Volume per atom of In4Te2SeS (Fmm2) as a function of pressure

The question is which pressure brings the volume per atom of In4Te2SeS (Fmm2) to 27.3 Å³, within 0.2 Å³. It is answered with PET-OMAD-S in UPET. Values are available at 0, 1, 2 and 4 GPa. Other settings have no entries.

The first run, at 0 GPa, gives 28.3 Å³.

Because pressure lowers the volume per atom, a value that is too high calls for a move to 1 GPa. The run with 1 GPa gives 27.3 Å³. This is within the tolerance. The search ends here.